The question is which of 13 crystals of space group I4/mmm reaches a mean nearest-neighbour distance of 2.9764 Å, with a tolerance of 0.0300 Å. r2SCAN+rVV10 calculations in the unnamed plane-wave code test one candidate at a time.

The table gives the mean atomic mass, already known, for every candidate.

<table>
<tr><th>candidate</th><th>mean atomic mass (u)</th></tr>
<tr><td>Ag3Sn</td><td>111</td></tr>
<tr><td>NiAuSn</td><td>125</td></tr>
<tr><td>V7Ir</td><td>69</td></tr>
<tr><td>Sn3TeS2</td><td>91</td></tr>
<tr><td>Si</td><td>28</td></tr>
<tr><td>Nb5SbO6</td><td>57</td></tr>
<tr><td>In2CdF4</td><td>60</td></tr>
<tr><td>Ge3TeS2</td><td>68</td></tr>
<tr><td>Pb3TeS2</td><td>136</td></tr>
<tr><td>YFe2Si2</td><td>51</td></tr>
<tr><td>Co2Pd3Si10</td><td>48</td></tr>
<tr><td>V7Ru</td><td>57</td></tr>
<tr><td>InPd4Sn2Sb</td><td>112</td></tr>
</table>

For crystals of space group I4/mmm, earlier results show that the mean nearest-neighbour distance is mostly larger when the mean atomic mass is higher, so the next candidate is chosen with that in mind.

The first candidate is NiAuSn, and its mean nearest-neighbour distance comes out as 2.6684 Å. The value falls short, so the next candidate has a higher mean atomic mass: Pb3TeS2 (136 u), giving 2.9623 Å. This crystal is the one that was looked for, so the search ends here.